**Finding a crystal with a wanted volume per atom among crystals that contain aluminium**

This search goes through 11 crystals that contain aluminium looking for a volume per atom of 11.8 Å³ within 0.5 Å³. The volume per atom of each candidate comes from a separate PBEsol calculation in VASP. For every candidate the mean atomic mass is known in advance, as shown here.

| candidate | mean atomic mass (u) |
|---|---|
| AlCoAg2 (P3m1) | 75 |
| La2Al2InSb (Imm2) | 95 |
| Al5GaSbAs5 (Pm) | 58 |
| Al6Co2Ni3Cu (Pmm2) | 43 |
| Al2GaIn5N8 (Cm) | 51 |
| Al3GaIn2As3P3 (Cm) | 58 |
| AlGa5As6 (P3m1) | 69 |
| ScAl2Ga3N6 (P-4m2) | 33 |
| AlGa2In5As2N6 (Imm2) | 61 |
| Al2InBSb2AsP (Pm) | 66 |
| HfAl3 (Cu3Au type) | 65 |

Earlier results for crystals that contain aluminium show that those with a higher mean atomic mass mostly have a larger volume per atom. This guides which candidate to try next. Our first calculation is for La2Al2InSb, with a result of 26.2 Å³. Above target. Going to a lower mean atomic mass, we calculate Al2GaIn5N8 (51 u) and get 13.6 Å³. The last two results, joined by a straight line, point to a mean atomic mass near 45 u. Running Al6Co2Ni3Cu, whose mean atomic mass of 43 u is the nearest among those left, gives 11.7 Å³. This is the crystal we were looking for, and the search ends here.